One at a time, candidates from 11 germanium-doped crystals are calculated with PET-OMat-S in UPET until one shows a substitution energy of 11.0 eV, within 0.2 eV. From earlier calculations, the changes in volume per atom of the candidates are as follows.

| candidate | crystal structure | defect | change in volume (%) |
|---|---|---|---|
| Ga3Te4 | Fd-3m | Ge-doped, cell of 28 atoms | 0.346 |
| Si3Se2O4 | C2 | Ge-doped, cell of 27 atoms | 0.911 |
| Si2N2O | Cmc2_1 | Ge-doped, cell of 30 atoms | 1.277 |
| LaYAl2O6 | R32 | Ge-doped, cell of 40 atoms | 0.634 |
| Ti4AlSbC2 | P-6m2 | Ge-doped, cell of 32 atoms | -0.636 |
| GaInO3 | R3c | Ge-doped, cell of 40 atoms | 0.501 |
| TlS | I4/mcm | Ge-doped, cell of 32 atoms | 0.345 |
| SiO2 | I-4 | Ge-doped, cell of 36 atoms | 0.384 |
| AlN | rock salt | Ge-doped, cell of 54 atoms | 4.614 |
| LiAl2Rh | Heusler | Ge-doped, cell of 32 atoms | 0.201 |
| AuSb2 | Pa-3 | Ge-doped, cell of 24 atoms | -1.336 |

Since earlier results for germanium-doped crystals mostly pair a larger change in volume per atom with a higher substitution energy, the candidates are chosen accordingly.

1. The calculation for the first candidate, Ge-doped Ti4AlSbC2, yields -0.5 eV.
2. The value falls short of the target, so the search moves to a larger change in volume per atom, taking Ge-doped AlN (4.614 %). Its result is 10.9 eV.

This crystal is therefore the one sought, and the search ends.